**Tuning the mean nearest-neighbour distance of CdSe (wurtzite) by adjusting the strain along [0001] under uniaxial stress**

Our target is a mean nearest-neighbour distance of 2.6344 Å for CdSe (wurtzite), within 0.0007 Å, and the setting to vary is the strain along [0001] under uniaxial stress. Each run is a PBEsol calculation in GPAW. The calculations can only be run at a fixed set of settings, however: -3, -1.5, 0, +1.5 and +3 %.

The opening run is made at 0 % and returns 2.6289 Å. Because stretching a crystal usually moves its atoms apart, a value that is too low points towards +3 %. Running that setting yields 2.6360 Å. Because the target falls between the results for 0 % and +3 %, the next setting is +1.5 %, which lies between them. It gives 2.6324 Å. Neither +1.5 % nor +3 % will do, although the target of 2.6344 Å sits between their results. These are neighbouring settings, so nothing in between is available. The best that can be offered is +3 %, at 2.6360 Å, while a linear estimate places the ideal setting near +2.3 %.